# Searching crystals that contain oxygen for a target density

Here the task is to find, among 11 crystals that contain oxygen, a crystal with a density of 2.4 g/cm³, within 0.1 g/cm³. The density is calculated in the unnamed plane-wave code with r2SCAN, candidate by candidate. The search can draw on the mean atomic mass of each candidate, already known and given in the table below.

```
candidate         structure  mean atomic mass (u)
BaTiO3     cubic perovskite                  46.6
CO2                    Imma                  14.7
MnO                    R-3m                  35.5
SnO2                   Cmm2                  50.2
KSrZrSbO6             F-43m                  43.6
Zr2O                  Pn-3m                  66.1
SnO2                   I4/m                  50.2
ZnO                  P6_3mc                  40.7
ZnO                wurtzite                  40.7
SiO2                 P6_222                  20.0
VO2                  rutile                  27.6
```

The choice of candidates rests on earlier results for crystals that contain oxygen: in these, a higher mean atomic mass usually comes with a higher density.

First, VO2 is calculated. Its density comes out as 4.7 g/cm³.

Since the value is too high, CO2 is chosen next for its lower mean atomic mass of 14.7 u. It yields 2.2 g/cm³.

A straight line through the last two results suggests a mean atomic mass near 15.7 u. SiO2, at 20.0 u, is the nearest remaining candidate and yields 2.4 g/cm³.

The result agrees with 2.4 g/cm³ within the tolerance, which identifies this crystal as the one sought.